The Poisson's ratio of LiCl (rock salt) depends on the share of Cl replaced by H. We look for the share of Cl replaced by H at which it equals 0.07, within 0.01. All runs use PBEsol in VASP 6.6.1. The calculations are limited to the settings 0, 25, 50, 75 and 100 %.

We begin at 75 %. The result is 0.16. That is too high. A single point does not show the trend. A run at 50 % gives 0.19. Going that way made things worse. So we go the other way, to 100 %, and obtain 0.07. The tolerance is met. The search took three runs.